### Band gap screening across crystals that contain iodine

The aim is to find, among 11 crystals that contain iodine, one with a band gap of 1.5 eV (tolerance 0.1 eV). Each candidate is calculated in turn with PW91 in SIESTA 5.4.2. The mean nearest-neighbour distance of each candidate is known from earlier calculations:

```
candidate             mean nearest-neighbour distance (Å)
KBaI3 (P4/mbm)                                      3.497
KCaI3 (P4/mbm)                                      3.250
Na5I2Cl3 (C2/m)                                     2.915
LaI3 (P6_3/m)                                       3.336
Cs2HgPdI3Cl3 (Fmm2)                                 2.797
Hg2AsI (R3m)                                        2.677
Co2PI (P-6m2)                                       2.432
Mg2AsI (P3m1)                                       2.746
MgHf4ZnI2N6 (I4/mmm)                                2.312
SrI2 (fluorite)                                     3.490
MgHf2IN3 (P4/mmm)                                   2.309
```

Earlier results for crystals that contain iodine show that those with a larger mean nearest-neighbour distance mostly have a larger band gap. That guides the choice here.

The calculated band gap of MgHf4ZnI2N6, the first candidate, is 0.0 eV. Below target, so the next candidate has a larger mean nearest-neighbour distance: Mg2AsI at 2.746 Å. It gives 1.5 eV. This crystal meets the target within the tolerance. Total: two runs.